We look for the thickness of a film with (10-11) faces at which CaZn2Sb2 (P-3m1) has an ionisation energy of 4.04 eV, within 0.02 eV, using PBE in the unnamed plane-wave code. We can run the calculations at 3.5, 6.9, 10.4 and 13.8 Å, and at no other settings.

At 6.9 Å, the first result is 4.26 eV. The result lies too high. A single run shows no direction, so we add one at 13.8 Å, giving 3.95 eV.

The runs at 6.9 Å and 13.8 Å bracket the target. A run at 10.4 Å, between the two, gives 4.05 eV. This is within the tolerance, so the search ends here.